The task is to find the pressure at which SiGe (Cm) has a density of 3.818 g/cm³, within 0.007 g/cm³. I use Tersoff calculations in LAMMPS 22 Jul 2025 for it. I can run the calculations at 0, 1, 2 and 3 GPa and at no other settings.

At 0 GPa, the first run comes out at 3.728 g/cm³.
At this point the result is too low, and pressure raises the density. That points to 1 GPa, and the run there gives 3.776 g/cm³.
A straight line through the last two runs reaches the target at about 1.9 GPa. The nearest setting available is 2 GPa, and it gives 3.821 g/cm³.
That result is close enough to 3.818 g/cm³, and the search ends after three runs.